Among 14 crystals of space group Cm that contain phosphorus, I looked for one with a formation energy of -0.9189 eV/atom, within 0.0050 eV/atom, calculating one at a time with SevenNet-l3i5 in SevenNet 0.13.0. Here is the volume per atom for each candidate, taken from earlier calculations:

| candidate | volume per atom (Å³) |
|---|---|
| Al6Sb3As2P | 26.47 |
| GaIn5Sb2As3P | 30.15 |
| Ga3InSb2AsP | 27.16 |
| Ga5InSb3AsP2 | 26.33 |
| AlGaIn4As5P | 27.05 |
| Al3InSb2AsP | 27.53 |
| Al6Sb3AsP2 | 25.84 |
| GaInBiP | 29.51 |
| Ga5InSb3As2P | 26.82 |
| Ga2InAsP2 | 23.55 |
| In4As3P | 28.81 |
| TaNb2VP4 | 15.51 |
| AlIn4As4P | 27.68 |
| Ga4In2AsP5 | 23.08 |

To choose, I relied on what earlier results show for crystals of space group Cm that contain phosphorus: where the volume per atom is larger, the formation energy is mostly higher too.

Starting with Ga3InSb2AsP, I got a formation energy of -0.2150 eV/atom. Too high, so I picked TaNb2VP4, whose volume per atom of 15.51 Å³ is smaller. Its result was -0.9221 eV/atom. That puts it within the tolerance, so I stopped the search with this crystal.